The question for PdIr (R-3m) is at which biaxial strain in the (0001) plane its volume per atom reaches 14.730 Å³, within 0.040 Å³. We answer it with PBEsol calculations in VASP. We can run the calculations at -2.4, -1.2, 0, +1.2 and +2.4 % and at no other settings.

Starting point: 0 %, which gives 14.267 Å³.

So far the result is too low. We know that stretching a crystal usually gives it more volume, so that points to +2.4 % as the next setting. It gives 14.720 Å³. Good enough: it is inside the tolerance band around 14.730 Å³, so no further runs are needed.